The task is to find the biaxial strain in the (001) plane at which the volume per atom of Al2Ni9Pd (P4/mmm) reaches 11.39 Å³, within 0.01 Å³. We answer this with PBE calculations in VASP. Runs are limited to -3, -2, -1 and 0 %, and no other setting can be chosen.

Our first setting is -3 %. The result is 11.29 Å³.
The current value is too low. Since stretching a crystal usually gives it more volume, the next setting has to lie on the side that corrects this, which is -1 %. It gives 11.49 Å³.
From a straight line through the last two points, the target should lie near -2.0 %. The nearest setting we can use is -2 %, and it gives 11.39 Å³.
With that, the target is reached within the tolerance and the workflow stops.